### Tuning the work function of TaS2 (single layer) by biaxial strain in its plane

At which biaxial strain in its plane does the work function of TaS2 (single layer) come to 5.896 eV, within 0.005 eV? We answer this with calculations using PBEsol in VASP. The setup permits runs at -1.6, -0.8, 0, +0.8 and +1.6 %. No intermediate or further settings enter the calculation.

Starting at 0 %, we find 5.947 eV.

Too high. A single run gives no direction, so we add a run at +0.8 %, which yields 5.970 eV.

Drawing a straight line through the last two results, we expect the target at about -1.77 %. The run at -1.6 %, the nearest setting, yields 5.898 eV.

That meets the tolerance, so no further run is needed.